The task is to identify, among 15 crystals of space group P4/mmm, one with a Fermi velocity of 6.972 ×10⁵ m/s within 0.200 ×10⁵ m/s. Calculations with PBEsol in GPAW are carried out for one candidate at a time.

The table below records the mean nearest-neighbour distance of the candidates, taken from earlier calculations.

<table>
<tr><th>candidate</th><th>mean nearest-neighbour distance (Å)</th></tr>
<tr><td>Ti2CuIr</td><td>2.637</td></tr>
<tr><td>LuIn2Si</td><td>2.972</td></tr>
<tr><td>Hg2TeSe</td><td>2.921</td></tr>
<tr><td>KVO2</td><td>2.233</td></tr>
<tr><td>GaInAs2</td><td>2.783</td></tr>
<tr><td>MgZnS2</td><td>2.550</td></tr>
<tr><td>Al2PtRu</td><td>2.606</td></tr>
<tr><td>CsVO2</td><td>2.470</td></tr>
<tr><td>Hg2SeS</td><td>2.786</td></tr>
<tr><td>RbVO2</td><td>2.410</td></tr>
<tr><td>ZrAlSiC</td><td>2.402</td></tr>
<tr><td>CuPbSe2</td><td>2.764</td></tr>
<tr><td>V2CrFe</td><td>2.470</td></tr>
<tr><td>ZrHfSiC</td><td>2.501</td></tr>
<tr><td>CuScO2</td><td>2.028</td></tr>
</table>

Earlier results for crystals of space group P4/mmm show that those with a larger mean nearest-neighbour distance mostly have a higher Fermi velocity, and this guides the choice of candidates. The search started from LuIn2Si, for which the calculated Fermi velocity is 7.402 ×10⁵ m/s. Since the value exceeds the target, the next candidate was chosen with a smaller mean nearest-neighbour distance. This is Hg2SeS, at 2.786 Å, and the result was 5.886 ×10⁵ m/s. Joining the last two results by a straight line gives a mean nearest-neighbour distance of about 2.919 Å for the target. Among those left, Hg2TeSe (2.921 Å) is nearest, and its result was 6.907 ×10⁵ m/s. The result matches the target of 6.972 ×10⁵ m/s, so this is the crystal that was looked for.